### Solving for the biaxial strain in the (010) plane at which BeGeTeC (I2_12_12_1) reaches a target volume per atom

The question is at which biaxial strain in the (010) plane the volume per atom of BeGeTeC (I2_12_12_1) reaches 16.468 Å³. A tolerance of 0.040 Å³ is allowed. Calculations with PET-MAD-S 1.6 in UPET answer it. The search is limited to the settings -1.5, 0, +1.5 and +3 %.

We start at 0 %. The result is 16.762 Å³. The value so far is too high. We know that stretching a crystal usually gives it more volume. The next setting is therefore -1.5 %. It gives 16.487 Å³. The run at -1.5 % gives 16.487 Å³, which meets the target. In total, two runs were made.